We look for the biaxial strain in the (001) plane that brings the volume per atom of Mg4Te3S (Cm) to 30.649 Å³ within 0.040 Å³, using PET-OMAD-S in UPET. The set of possible settings consists of -1.5, -0.75, 0, +0.75 and +1.5 % and nothing in between.

The search begins at +0.75 %, which gives 30.454 Å³.

The current result is too low. We use the fact that stretching a crystal usually gives it more volume and choose +1.5 % as the next setting. This run gives 30.645 Å³.

This matches the target 30.649 Å³ within the tolerance, so no further run is needed. The search uses two runs.